The question was which of 13 crystals that contain gallium has an effective hole mass of 0.574 mₑ, to within 0.030 mₑ. I calculated the effective hole mass for one candidate at a time with HSE06 in VASP.

From earlier calculations, the minimum direct gap of each candidate is as follows:

```
candidate,minimum direct gap (eV)
Ga2BP3 (Imm2),1.9
YGaO3 (cubic perovskite),5.0
AgGaS2 (I-42d),2.3
GaCuS2 (R-3m),2.5
GaIn6P7 (R3),1.6
Ga3InSb4 (P-43m),0.4
ScAlGa2O6 (C2/m),3.6
GaIn6Sb7 (R3),0.3
GaCd2CuS4 (I-42m),1.9
GaAuS2 (R-3m),2.5
Al3Ga2InP6 (P3m1),2.0
GaCd2AuS4 (I-42m),1.4
KGaS2 (I-42d),3.8
```

Within crystals that contain gallium, earlier results point to a larger effective hole mass for those with a larger minimum direct gap in most cases, so I used that as a guide.

I started with ScAlGa2O6, which came out at 1.187 mₑ. That is too high, so the next candidate had a smaller minimum direct gap: GaCd2AuS4, at 1.4 eV. It gave 0.525 mₑ. A straight line through the last two results puts the target at a minimum direct gap of about 1.6 eV. Of those left, GaIn6P7 comes nearest with 1.6 eV, and it gave 0.191 mₑ. The value for GaIn6P7 moved away from the target rather than towards it, a sign that the minimum direct gap alone doesn't decide things. Being below the target, this pointed towards a larger minimum direct gap, so I took GaCuS2 next, with a minimum direct gap of 2.5 eV, and got 0.575 mₑ. This crystal fits the target, so no further candidates needed checking.